**Tuning the mean nearest-neighbour distance of BN (zinc blende) by shear strain between [110] and [001]**

We want the shear strain between [110] and [001] at which BN (zinc blende) has a mean nearest-neighbour distance of 1.5568 Å, to within 0.0007 Å. To find it we run HSE06 in the unnamed code at several settings. Only 0, +0.75, +1.5 and +2.25 % are available as settings for a run.

We start at +2.25 % and get 1.5425 Å. The first run sat at one end of the available range and came out too low, so only settings on one side remain. The next run uses +1.5 % and gives 1.5474 Å. Fitting a straight line to the last two runs gives an estimate of about +0.06 %. We take 0 %, as close as we can get, and obtain 1.5572 Å. This is close enough to the target of 1.5568 Å, and the search stops after three runs.